Problem: which of 8 films that contain gallium has a minimum direct gap of 0.8 eV within 0.1 eV? The minimum direct gap is calculated one candidate at a time with r2SCAN in the unnamed plane-wave code. Earlier calculations give the following values of mean nearest-neighbour distance for the candidates.

```
candidate        crystal structure    film  mean nearest-neighbour distance (Å)
Al2GaP3(11-20)                P3m1   9.7 Å                                 2.34
Al4GaSb5(100)                 Imm2   8.7 Å                                 2.65
AlGaAsP(010)                    Cm  17.7 Å                                 2.38
Sc3GaN4(100)                I4/mmm   6.7 Å                                 2.16
GaIn3P4(010)                    Cm   8.2 Å                                 2.44
AlGaInP3(110)               C222_1  10.6 Å                                 2.37
AlGaO3(100)                   C2/m   6.0 Å                                 1.80
GaHgSbTe(11-20)                R3m  11.1 Å                                 2.67
```

In earlier results for films that contain gallium, the minimum direct gap mostly falls as the mean nearest-neighbour distance rises: a larger mean nearest-neighbour distance goes with a smaller minimum direct gap. The candidates are chosen accordingly. Run 1: AlGaO3(100), 4.1 eV. Since the value lies above the target, GaHgSbTe(11-20) is chosen for its larger mean nearest-neighbour distance of 2.67 Å. It yields 0.9 eV. With this result the crystal matches the target of 0.8 eV within the tolerance, and the search stops.